Using Quantum ESPRESSO 7.5 with PBEsol, we locate the biaxial strain in the (010) plane at which Nb2B2SO7 (Cm) reaches a density of 5.10 g/cm³ to within 0.01 g/cm³. The available settings are limited to -3, -2, -1 and 0 %.

Our starting point is -1 %, with a result of 4.93 g/cm³. So far the result is too low. From physics, stretching a crystal usually lowers its density. This points to -2 %, and the run gives 5.01 g/cm³. From a straight line through the two most recent runs, the target lies at roughly -3.1 %. At -3 %, the closest available setting, we find 5.10 g/cm³. This satisfies the tolerance, and the search concludes.

We summarize all of these runs in the table below, listed in the order in which they ran.

| strain (%) | density (g/cm³) |
|---|---|
| -1 | 4.93 |
| -2 | 5.01 |
| -3 | 5.10 |